One candidate at a time, the maximum zone-centre phonon frequency without LO shift is calculated with PBEsol in VASP until one of 11 crystals of space group Pmn2_1 gives 567.1 cm⁻¹ within 10.0 cm⁻¹.

The mean atomic mass is already known for each candidate:

```
candidate  mean atomic mass (u)
GaAlN2                       31
MgZnTe2                      86
ScVAlAs                      49
Cr2AsP                       52
LiBiTeSe                    106
In2TeS                       97
InAlSb2                      96
FePI                         71
AgAsF4                       43
Ga2SbAs                      84
Mg2TeSe                      64
```

Among crystals of space group Pmn2_1, those with a higher mean atomic mass have mostly had a lower maximum zone-centre phonon frequency without LO shift in earlier results. The choice follows this trend.

First candidate: GaAlN2, with a maximum zone-centre phonon frequency without LO shift of 714.3 cm⁻¹. Since the value is above the target, Cr2AsP follows, with its higher mean atomic mass of 52 u. It gives 430.9 cm⁻¹. The last two results, joined by a straight line, place the target near a mean atomic mass of 42 u. Of the remaining candidates, AgAsF4 (43 u) is closest. Result 548.9 cm⁻¹. No crystal found. The results and the search rule place the mean atomic mass of the wanted crystal between 31 u and 43 u. None of the remaining untried candidates lies in that interval. Nearest value: 548.9 cm⁻¹, for AgAsF4.